Here the question is at what biaxial strain in the (100) plane the in-plane stress of ZrHfO4 (P-4m2) comes to -10.615 GPa within 0.900 GPa, and it is answered by WC calculations run in SIESTA. Only the settings -3, -1.5, +1.5 and +3 % were accessible in the calculations.

A value of 7.459 GPa is obtained in the first run, at +3 %. Because more stretching needs more tensile stress, a result that is too high points to +1.5 % as the next setting. That run gives 4.122 GPa.

The last step went in the right direction but not far enough, so the next run is at -1.5 %, which gives -4.942 GPa. A linear estimate from the last two points puts the target near -3.4 %, so the next run is at -3 %, the closest available setting. It yields -10.663 GPa. This lies within the tolerance, so the search ends here.